The aim here is to find the thickness of a film with (110) faces at which MnPd (CsCl type) has a net spin moment per atom of 2.29 μB to within 0.01 μB. We address this with LDA (VWN) in FLEUR. The crystal structures had been relaxed with PBEsol before these calculations. Runs are available at 4.3, 8.7, 13 and 17.4 Å and at no other settings.

A first run at 8.7 Å returns 2.22 μB. The value lies below the target. With only one point we cannot tell the direction, so we tried 17.4 Å next and obtained 2.19 μB.

The last step went the wrong way, so the next run is on the other side, at 4.3 Å. It gives 2.29 μB. This is within the tolerance of the target value, so the search ends here after three runs.